# Search for a given surface energy among films that contain indium

Among 14 films that contain indium, the one sought has a surface energy of 0.445 J/m², allowing 0.040 J/m². Its surface energy is obtained candidate by candidate with PBEsol in VASP 6.6.1.

Earlier calculations give the mean nearest-neighbour distance of each candidate, as listed below.

| candidate | crystal structure | film | mean nearest-neighbour distance (Å) |
|---|---|---|---|
| Sc2AlIn2N5(100) | C2/m | 4.6 Å | 2.077 |
| Al4InSb5(11-20) | R3m | 4.4 Å | 2.643 |
| GaIn4Sb2P3(11-20) | R3m | 8.5 Å | 2.544 |
| Ga2In2As3P(010) | Cm | 10.3 Å | 2.454 |
| Ga5InAs6(10-10) | P31m | 12.1 Å | 2.446 |
| AlIn3Pt2(010) | Cmmm | 18.8 Å | 2.629 |
| In2AsN(11-20) | R3m | 5.8 Å | 2.244 |
| GaIn3N4(010) | Cm | 6.9 Å | 2.001 |
| InBi(10-10) | NiAs type | 3.6 Å | 3.024 |
| AlGa2In2P5(010) | Imm2 | 4.0 Å | 2.336 |
| GaIn4As4P(11-20) | R3m | 6.3 Å | 2.543 |
| Al2In3As3P2(11-20) | R3m | 4.1 Å | 2.427 |
| In3Ni2(0001) | P-3m1 | 15.8 Å | 2.622 |
| AlGaInSb3(010) | Cm | 13.3 Å | 2.675 |

In earlier results for films that contain indium, crystals whose mean nearest-neighbour distance is larger mostly had a lower surface energy. The search follows this rule within the family. The first candidate is AlGa2In2P5(010), with a surface energy of 0.652 J/m². Since the result exceeds the target, Al2In3As3P2(11-20) follows, its mean nearest-neighbour distance being larger at 2.427 Å. The result is 0.563 J/m². From a linear estimate the target lies near a mean nearest-neighbour distance of 2.548 Å. Among the candidates left, GaIn4Sb2P3(11-20) at 2.544 Å is closest. It returns 0.421 J/m². With this result, the crystal sought has been found, and the search stops after three runs.